Calculations with TPSS in VASP are used to find at which biaxial strain in the (001) plane the mean nearest-neighbour distance of MgAg (CsCl type) comes to 2.880 Å, within 0.002 Å. Runs are possible only at -1.5, 0, +1.5 and +3 %.

At 0 %, the first run gives 2.869 Å. So far the value is too low. We know that stretching a crystal usually moves its atoms apart. The search therefore moves to +3 % and obtains 2.898 Å. From a straight line through the last two points, the target lies at about +1.1 %. The run at +1.5 % gives 2.879 Å. The result meets the target of 2.880 Å within the tolerance. The search ends after three runs.